Choosing strain along [001] under uniaxial stress to set the volume per atom of NbVMoO8 (Cm)

I search for the strain along [001] under uniaxial stress that brings the volume per atom of NbVMoO8 (Cm) to 13.219 Å³ ± 0.010 Å³, calculating with PBEsol in Quantum ESPRESSO 7.5. Runs are available at -1, 0, +1 and +2 % and at no other settings.

My first run is at 0 %. It gives 13.293 Å³.

Result so far: too high. It is known that stretching a crystal usually gives it more volume, which points to -1 %. That run gives 13.214 Å³. This result lies within the tolerance of the target, and I stop after two runs.